The biaxial strain in the (110) plane at which Rb2S (antifluorite) reaches a given minimum direct gap

The runs below search for the biaxial strain in the (110) plane that gives Rb2S (antifluorite) a minimum direct gap of 2.555 eV, allowing 0.008 eV either way. They were done with PBEsol in SIESTA. Within this data set, results can only be looked up at -1.2, 0, +1.2 and +2.4 %.

The first run, at 0 %, gives 2.620 eV.

This is too high. With one run it is not yet clear which way to go, so a second run is made at +1.2 %. It gives 2.559 eV.

This is within the tolerance, and the search ends after two runs.